## Search among crystals that contain niobium for a given transverse speed of sound

Using PBEsol in the unnamed code, candidates from 10 crystals that contain niobium are calculated one after another to find a transverse speed of sound of 3.96 km/s, within 0.10 km/s. From earlier calculations, the volumes per atom of the candidates are as follows.

| candidate | structure | volume per atom (Å³) |
|---|---|---|
| HfTaNb2N4 | P4mm | 10.724 |
| Nb3Ir | Pm-3n | 16.709 |
| Ta2NbVC4 | P4/mmm | 10.520 |
| TaNb2WC2 | P3m1 | 13.360 |
| NbCu6Mo | P4/mmm | 12.670 |
| TiNbCN | I4_1md | 10.217 |
| NbMo2CN2 | P3m1 | 10.270 |
| Lu3NbO7 | Pnma | 12.505 |
| TaNb | CsCl type | 17.589 |
| HfNbSi | P3m1 | 18.509 |

In earlier results for crystals that contain niobium, the transverse speed of sound is mostly lower where the volume per atom is larger. This is used to choose the next candidate.

A first calculation, for Ta2NbVC4, yields a transverse speed of sound of 4.45 km/s. Since the result is above the target, the next candidate has a larger volume per atom. The choice is Lu3NbO7 (12.505 Å³), which gives 3.02 km/s. The last two results, joined by a straight line, point to a volume per atom near 11.200 Å³. Next is HfTaNb2N4, whose volume per atom of 10.724 Å³ is closest, and it gives 3.48 km/s. Here the screening comes to an end with no hit. The rule behind the search, together with the results so far, calls for a volume per atom between 10.520 Å³ and 10.724 Å³, and the list of untried candidates holds none in that range. With 3.48 km/s, the value for HfTaNb2N4 was the closest.